Tuning the volume per atom of KLiNb2O6 (C2) by biaxial strain in the (001) plane

The target is a volume per atom of 14.093 Å³ for KLiNb2O6 (C2), with a tolerance of 0.030 Å³. The setting varied is biaxial strain in the (001) plane, and each point is calculated with r2SCAN in VASP 6.6.1. No settings other than 0, +0.8, +1.6 and +2.4 % can be run.

The search begins at 0 %, with a result of 13.866 Å³. Because stretching a crystal usually gives it more volume, a value that is too low points to +0.8 % as the next setting. That run gives 14.086 Å³. This meets the target within the tolerance, which ends the search.